Which of the crystals of space group R-3m has the target elastic constant C13?

Which of 15 crystals of space group R-3m has an elastic constant C13 of 46 GPa, within 3 GPa? We calculate the elastic constant C13 one candidate at a time with PET-MAD-S 1.6 in UPET 0.3.1. Below is the volume per atom of each candidate, as found in earlier calculations.

```
candidate   volume per atom (Å³)
Li4InAuSn2                 17.96
BaHgTe2                    35.52
CaGa2Sb2                   28.03
Ag4PbSb2                   23.13
YScGa2N4                   11.10
MgAg4Sb2                   20.99
MgPb3Se4                   27.21
AlPd3Pb2                   18.92
Al4CuPt                    16.65
Ti2Ta3V2C7                 10.23
Rb4ZnP2                    38.29
MgIn                       22.72
Sr2NF                      19.06
Ga2TeS                     21.49
Y5Al2N7                    12.85
```

In earlier results for crystals of space group R-3m, the ones whose volume per atom is larger mostly have an elastic constant C13 that is lower, so the volume per atom is a useful guide here.

Our first calculation is for AlPd3Pb2 and gives 83 GPa.

The result is too high, so the next volume per atom should be larger. MgPb3Se4 has 27.21 Å³. It gives 40 GPa.

That is too low, so a crystal with a smaller volume per atom is next: Ag4PbSb2, whose volume per atom is 23.13 Å³. It gives 47 GPa.

So this is the one, and no further candidates need checking.